Crystals of space group Fmm2 with a chosen volume per atom

Among 10 crystals of space group Fmm2, one is wanted with a volume per atom of 17.82 Å³, give or take 0.30 Å³. The volume per atom comes from PBE calculations in the unnamed code, run for one candidate at a time. To guide the choice, the mean atomic mass is known for all candidates:

| candidate | mean atomic mass (u) |
|---|---|
| Ga3O2 | 48.2 |
| Pt | 195.1 |
| Al6W | 49.4 |
| NiO | 37.3 |
| P | 31.0 |
| GeSb2Te4 | 118.1 |
| Ir4W | 190.5 |
| Mg2C3 | 16.9 |
| SiC | 20.0 |
| LiTaBe2N3 | 35.4 |

Earlier results for crystals of space group Fmm2 show that those with a higher mean atomic mass mostly have a larger volume per atom, which helps guide the choice. Starting with Mg2C3, the calculation gives 11.14 Å³. Since the result is below the target, a crystal with a higher mean atomic mass comes next. GeSb2Te4, at 118.1 u, gives 34.16 Å³. The last two results, joined by a straight line, suggest a mean atomic mass of about 46.3 u. Next is therefore Ga3O2, at 48.2 u, the nearest remaining candidate, giving 16.16 Å³. A linear estimate from the last two results points to a mean atomic mass of about 54.6 u. Al6W, at 49.4 u, is the nearest of those left, and its result is 17.92 Å³. That is close enough to 17.82 Å³, which makes this the crystal the search was after.